We look among 15 boron-doped crystals for a change in volume per atom of −0.885 % within 0.200 %, calculating one candidate after another with PBE in VASP. Distance to the site's neighbours for each candidate, from earlier calculations:

```json
[
  {"candidate": "Si3C5", "crystal structure": "P-43m", "defect": "B-doped, cell of 32 atoms", "mean distance to neighbours (Å)": 1.73},
  {"candidate": "Nb2GaC", "crystal structure": "P6_3/mmc", "defect": "B-doped, cell of 32 atoms", "mean distance to neighbours (Å)": 2.22},
  {"candidate": "Hf5C2N3", "crystal structure": "C2/m", "defect": "B-doped, cell of 30 atoms", "mean distance to neighbours (Å)": 2.31},
  {"candidate": "SiO2", "crystal structure": "I-4", "defect": "B-doped, cell of 36 atoms", "mean distance to neighbours (Å)": 1.46},
  {"candidate": "Zn6SeS5", "crystal structure": "P3m1", "defect": "B-doped, cell of 36 atoms", "mean distance to neighbours (Å)": 1.99},
  {"candidate": "Be4TeO7", "crystal structure": "F-43m", "defect": "B-doped, cell of 48 atoms", "mean distance to neighbours (Å)": 1.51},
  {"candidate": "Zr2Hf2CN3", "crystal structure": "R-3m", "defect": "B-doped, cell of 32 atoms", "mean distance to neighbours (Å)": 2.32},
  {"candidate": "SiC7", "crystal structure": "P-42m", "defect": "B-doped, −1% biaxial strain in the (001) plane, cell of 32 atoms", "mean distance to neighbours (Å)": 1.61},
  {"candidate": "Cr2SiO4", "crystal structure": "Fddd", "defect": "B-doped, cell of 28 atoms", "mean distance to neighbours (Å)": 1.51},
  {"candidate": "YTaC2", "crystal structure": "R-3m", "defect": "B-doped, cell of 28 atoms", "mean distance to neighbours (Å)": 2.42},
  {"candidate": "Si2GeN4", "crystal structure": "I-42d", "defect": "B-doped, cell of 28 atoms", "mean distance to neighbours (Å)": 1.62},
  {"candidate": "Al3CoAg2", "crystal structure": "P3m1", "defect": "B-doped, cell of 24 atoms", "mean distance to neighbours (Å)": 1.91},
  {"candidate": "TaNb2CN2", "crystal structure": "P3m1", "defect": "B-doped, cell of 24 atoms", "mean distance to neighbours (Å)": 2.26},
  {"candidate": "GaInN2", "crystal structure": "P3m1", "defect": "B-doped, cell of 36 atoms", "mean distance to neighbours (Å)": 1.71},
  {"candidate": "Zr2AlN", "crystal structure": "P6_3/mmc", "defect": "B-doped, cell of 32 atoms", "mean distance to neighbours (Å)": 2.32}
]
```

Earlier results for boron-doped crystals show that those with a larger distance to the site's neighbours mostly have a larger change in volume per atom. This guides the choice.

For B-doped Zr2AlN, tried first, the change in volume per atom comes out at 1.411 %.

The result is too high. B-doped Al3CoAg2, with the smaller distance to the site's neighbours of 1.91 Å, follows and gives −0.930 %.

This is the crystal sought. The search took two runs.